Question: for which strain along [0001] under uniaxial stress is the density of In4As2PN (R3m) equal to 5.44 g/cm³, within 0.01 g/cm³? I settle it with calculations at the MACE-MPA-0 level in MACE 0.3.16. Only the following settings can be computed: -4.5, -3, -1.5 and 0 %.

A first run at 0 % yields 5.40 g/cm³. -1.5 % is the next setting I try, because the value is too low and stretching a crystal usually lowers its density. It yields 5.44 g/cm³. This is within the tolerance, so the search ends here after two runs.